This search covers 11 crystals that contain bismuth. The target is a formation energy of -1.7366 eV/atom, within 0.1000 eV/atom, and each candidate gets its own LDA run in VASP.

The mean atomic mass of each candidate is already known:

\begin{tabular}{lrr}
\hline
candidate & structure & mean atomic mass (u) \\
\hline
SrMn2BiSb & P3m1 & 105.65 \\
Ba3NaBiO6 & R-3c & 67.27 \\
AlPb2BiO6 & P4/mmm & 74.64 \\
ScGeBiTe4 & I-4m2 & 119.57 \\
TiSn2BiO6 & Fm-3m & 59.03 \\
InBi2N3 & P-3m1 & 95.80 \\
CoGeBi2O6 & R3 & 64.55 \\
TlBiTeSe & R3m & 154.98 \\
ScBiO3 & P3m1 & 60.39 \\
BiSb6 & C2/m & 134.22 \\
LuSc2BiO6 & P4/mmm & 56.99 \\
\hline
\end{tabular}

We use a trend from earlier results for crystals that contain bismuth: where the mean atomic mass is higher, the formation energy is mostly higher.

First candidate: InBi2N3, with 0.3655 eV/atom.

This is too high, so we pick a crystal with a lower mean atomic mass: TiSn2BiO6, at 59.03 u. It gives -1.7727 eV/atom.

This crystal fits, and the search is done after two runs.